**Screening crystals of space group Immm by Debye temperature**

Among 10 crystals of space group Immm, we looked for one with a Debye temperature of 435 K, allowing 10 K, and evaluated the candidates one by one with PBEsol in the unnamed plane-wave code. From earlier calculations, the candidates have the following values of mean nearest-neighbour distance.

```
candidate    mean nearest-neighbour distance (Å)
Sc2TeS2                                    2.606
Li9BiSb2                                   2.815
La5As4P                                    3.030
Sc2Se3                                     2.666
InAs                                       2.824
Al2InFe3Co6                                2.422
Ti2SiGeO8                                  1.846
Li9Bi2Sb                                   2.834
KNa2Cl3                                    2.822
Y2Se3                                      2.824
```

Since crystals of space group Immm with a larger mean nearest-neighbour distance have mostly shown a lower Debye temperature in earlier results, the candidates are chosen with this in mind. For Li9Bi2Sb, the first candidate, the Debye temperature is 288 K. As this falls short of the target, we moved to Al2InFe3Co6, a crystal with a smaller mean nearest-neighbour distance (2.422 Å), which gives 498 K. A linear estimate from the last two results points to a mean nearest-neighbour distance of about 2.546 Å. Among those left, Sc2TeS2 (2.606 Å) is closest, with a result of 330 K. Taken together, the results so far and the rule guiding the search place the wanted crystal at a mean nearest-neighbour distance between 2.422 Å and 2.606 Å, but none of the remaining untried candidates falls in that range. The closest result was that of Al2InFe3Co6, at 498 K, so the search ends here after three runs without a match.